In this exercise we look among 12 crystals of space group I-4m2 that contain oxygen for one with a band gap of 2.591 eV, within 0.080 eV. The band gap is calculated for one candidate at a time with PBE in CP2K.

Earlier calculations already give the mean nearest-neighbour distance for each candidate, as listed in the following table.

```
candidate   mean nearest-neighbour distance (Å)
ZrHfGe2O8                                1.8310
SiGeO4                                   1.8100
ScTaSi2O8                                1.7116
ZrTiGe2O8                                1.8223
LaTaSiGeO8                               1.8055
SnSiO4                                   1.8481
LaTi2TaO8                                1.8965
Hf2SiSnO8                                1.8492
Hf2TiSiO8                                1.7902
LaV2InO8                                 1.8330
NbSiO4                                   1.8363
LuTaSi2O8                                1.7256
```

The choice of candidates is guided by earlier results for crystals of space group I-4m2 that contain oxygen, in which a larger mean nearest-neighbour distance mostly comes with a smaller band gap.

The first candidate is Hf2SiSnO8, and the calculation gives 3.405 eV. The result lies above the target. Following the rule of thumb, we pick a crystal whose mean nearest-neighbour distance is larger, namely LaTi2TaO8 (1.8965 Å), and obtain 2.523 eV. With this result the search is over, because this crystal is the one being sought.